At which strain along [0001] under uniaxial stress does the mean nearest-neighbour distance of AlIn5Pt3 (P3m1) reach 2.6923 Å, within 0.0006 Å? I answer this with PBEsol calculations in VASP 6.6.1. For this exercise, runs are possible at -1.5, -1, -0.5 and 0 % only.

Starting at 0 %, I obtain 2.6940 Å.

With the value too high, I look at what we know: stretching a crystal usually moves its atoms apart. This points me to -1 %, and that run gives 2.6883 Å.

A straight line through the last two runs reaches the target at about -0.30 %. The nearest setting available is -0.5 %, and it gives 2.6909 Å.

The target of 2.6923 Å falls between the results of the neighbouring settings -0.5 % and 0 %, and neither lies within the tolerance. So I end without a match and note -0.5 % as the closest, with 2.6909 Å. Drawing a straight line between the two results, I estimate about -0.27 %.